Screening films with (110) faces that contain arsenic for a target ionisation energy

Among 9 films with (110) faces that contain arsenic, one with an ionisation energy of 5.19 eV, within 0.02 eV, is sought. Calculations with PBEsol in GPAW 26.7.0 are run one candidate at a time. Before these calculations, the structures had been relaxed with PBE. The band gap of every candidate is known from earlier calculations. We list them below.

| candidate | crystal structure | film | band gap (eV) |
|---|---|---|---|
| Ga3AsP2(110) | – | 12 Å, As at the surface | 1.02 |
| CdSiAs2(110) | I-42d | 8.5 Å | 0.82 |
| In2SbAs(110) | – | 9 Å, As at the surface | 0.56 |
| Al5Sb2As3(110) | – | 10 Å, Sb at the surface | 0.23 |
| GaAs(110) | zinc blende | 4.1 Å | 1.57 |
| Ga5Sb3As2(110) | – | 11 Å, As at the surface | 0.34 |
| LiCdAs(110) | half-Heusler | 11.2 Å | 0.36 |
| AlAs(110) | – | 10 Å, As at the surface | 0.75 |
| InAs(110) | zinc blende | 8.7 Å | 0.76 |

We choose candidates using a trend in earlier results for films with (110) faces that contain arsenic. In these, the ionisation energy is mostly higher when the band gap is larger.

We start with LiCdAs(110), which gives 4.26 eV. The value falls short of the target. GaAs(110), whose band gap is larger at 1.57 eV, is calculated next. It gives 5.19 eV. This is the crystal we were looking for. No more candidates are needed.